We look for a crystal among 9 crystals that contain tin with a degree of spin polarisation near the Fermi level of 30.11 %, to within 4.00 %. Each candidate is calculated separately, using PBE in VASP. The geometries used here come from an earlier relaxation with PBEsol. The table below lists the mean atomic mass of each candidate, which is already known.

```
candidate           mean atomic mass (u)
Sr2RuSnO6 (C2/m)                   49.10
BaFeSn2O6 (P4/mmm)                 52.66
Co2AuSn (P-6m2)                   108.39
YRu3Sn2 (P6/mmm)                  104.92
VSn2 (P6_422)                      96.12
CoAg2SnS4 (I-42m)                  65.20
Mn5FeSn2 (Amm2)                    70.99
Mn4Sn2CN (P-3m1)                   60.40
Co5CuSn2 (Pmm2)                    74.45
```

Among crystals that contain tin, a higher mean atomic mass has mostly gone with a lower degree of spin polarisation near the Fermi level in earlier results, and the search uses this to choose the next candidate.

First up is CoAg2SnS4, with a result of 59.29 %.

That is too high, so the next candidate has a higher mean atomic mass: VSn2, with 96.12 u. It gives 29.35 %.

This is the crystal the search was looking for.